Aim: the biaxial strain in the (0001) plane that brings the band gap of HfSnS4 (P-3m1) to 2.379 eV, within 0.005 eV. Method: PBE0 in PySCF. Before these calculations, I had relaxed the crystal structures with PBE+D3(BJ). The set of settings I can compute is fixed to -1.2, 0, +1.2 and +2.4 %, and no other setting can be checked.

The first run, at 0 %, gives 2.465 eV. The result exceeds the target. To see which way to move, I make a second run at +2.4 %, which gives 2.381 eV. The target of 2.379 eV is reached at +2.4 %, with 2.381 eV. This concludes the search after two runs.